## Crystals of space group P3m1 that contain nitrogen with a given mean nearest-neighbour distance

Target: a mean nearest-neighbour distance of 1.91 Å (within 0.02 Å) among 12 crystals of space group P3m1 that contain nitrogen. Candidates are calculated one at a time with PBE+D3(BJ) using VASP. The mean atomic mass is already known for each candidate:

```json
[
  {"candidate": "Ga3InN4", "mean atomic mass (u)": 47.5},
  {"candidate": "ZnIn6GeN8", "mean atomic mass (u)": 58.7},
  {"candidate": "InB5P2N4", "mean atomic mass (u)": 23.9},
  {"candidate": "GaB5P2N4", "mean atomic mass (u)": 20.1},
  {"candidate": "Ga2PN", "mean atomic mass (u)": 46.1},
  {"candidate": "Al2As3P4N3", "mean atomic mass (u)": 37.1},
  {"candidate": "Ga3B3PN5", "mean atomic mass (u)": 28.6},
  {"candidate": "InB3PN3", "mean atomic mass (u)": 27.5},
  {"candidate": "AlB5P2N4", "mean atomic mass (u)": 16.6},
  {"candidate": "TaNF", "mean atomic mass (u)": 71.3},
  {"candidate": "Al2B4PN5", "mean atomic mass (u)": 16.5},
  {"candidate": "AlGa2N3", "mean atomic mass (u)": 34.7}
]
```

Within crystals of space group P3m1 that contain nitrogen, earlier data link a higher mean atomic mass with a larger mean nearest-neighbour distance in most cases. This guides the choice, and the rule is not applied beyond crystals of space group P3m1 that contain nitrogen.

The search begins with TaNF, whose mean nearest-neighbour distance comes out at 2.09 Å. This is too high, so a crystal with a lower mean atomic mass is next: ZnIn6GeN8, with 58.7 u. It gives 2.03 Å. A linear estimate through the last two points gives a mean atomic mass of about 33.5 u, so AlGa2N3, at 34.7 u, is next. It yields 1.92 Å. The value lies within the tolerance, so this crystal is the answer to the search.